Screening crystals that contain oxygen for a target volume per atom

Aim: among 14 crystals that contain oxygen, find one with a volume per atom of 19.08 Å³, within 0.40 Å³. Candidates are calculated one by one with r2SCAN+rVV10 in VASP. The mean atomic mass of each candidate is already known:

```
candidate            mean atomic mass (u)
SrO (NiAs type)                     51.81
CdO2 (P-6m2)                        48.14
SiO2 (R32)                          20.03
PbO (P4/nmm)                       111.60
CaO (CsCl type)                     28.04
Li2O (antifluorite)                  9.96
BeTeO4 (P4/mmm)                     33.43
EuO2 (fluorite)                     61.32
SnO (zinc blende)                   67.35
Mg3PbO4 (Pm)                        43.01
SnO2 (rutile)                       50.24
LaTlO2 (P4/nmm)                     93.82
CuO (WC type)                       39.77
TlSbO2 (I4_1/amd)                   89.53
```

Among crystals that contain oxygen, those whose mean atomic mass is higher have mostly shown a larger volume per atom in earlier results. The search uses this as a guide.

Starting with SnO2, the calculated volume per atom is 12.06 Å³. Since the result falls short of the target, the next candidate is chosen with a higher mean atomic mass. This is LaTlO2, with a mean atomic mass of 93.82 u, and its calculation yields 19.33 Å³. This crystal is the one the search was looking for.